Locating a specified density among crystals of space group P4/mmm

The search covers 9 crystals of space group P4/mmm and stops at one whose density is 6.6 g/cm³, within 0.2 g/cm³. Calculations use PBE in the unnamed plane-wave code, one candidate per run. The mean atomic mass of each candidate is already known and is listed below.

| candidate | mean atomic mass (u) |
|---|---|
| NaHf | 101 |
| SiCl | 32 |
| Ca2TeSe | 72 |
| Si3Br | 41 |
| Al3P2 | 29 |
| Si2Sn | 58 |
| Sn2Bi2S | 137 |
| WSe2 | 114 |
| AlCu6 | 58 |

In crystals of space group P4/mmm, the density is mostly higher when the mean atomic mass is higher, as earlier results show. The search uses this trend to pick candidates. The search starts with SiCl, which gives 2.7 g/cm³. With the value too low, NaHf follows, with a higher mean atomic mass of 101 u. It yields 6.6 g/cm³. The result is close enough to the target, and the search stops at this crystal.